### A target work function sought within films that contain palladium

The question addressed here is which of 8 films that contain palladium reaches a work function of 5.0 eV, with a tolerance of 0.1 eV. It is answered by calculating the work function with PBEsol in the unnamed plane-wave code, candidate by candidate. Previous calculations give the following values of the mean nearest-neighbour distance for the candidates.

```
candidate	crystal structure	film	mean nearest-neighbour distance (Å)
Ag3Pd(311)	–	10 Å, Pd at the surface	2.74
NiPdGe2(010)	P2_1/m	7.0 Å	2.35
YPd2Ge2(100)	I4/mmm	8.4 Å	2.56
PdTe(11-20)	NiAs type	8.3 Å	2.68
Ni2Pd3Te5(11-20)	–	10 Å, Ni at the surface	2.59
Pd3Pt2Te5(11-20)	–	10 Å, Pt at the surface	2.69
Pd2Pt7(0001)	P-31m	13.5 Å	2.75
Fe2Pd3Te5(11-20)	–	10 Å, Fe at the surface	2.59
```

The search is guided by earlier results for films that contain palladium: in these, a larger mean nearest-neighbour distance is mostly accompanied by a larger work function.

Pd3Pt2Te5(11-20) is taken as the starting candidate, and its work function is found to be 4.7 eV.

Too low. The search turns to Pd2Pt7(0001), whose mean nearest-neighbour distance of 2.75 Å is larger, and finds 5.8 eV.

With the value too high, Ag3Pd(311) is chosen next for its smaller mean nearest-neighbour distance of 2.74 Å. The calculation returns 4.9 eV.

With this result inside the tolerance, the crystal sought has been found after three runs.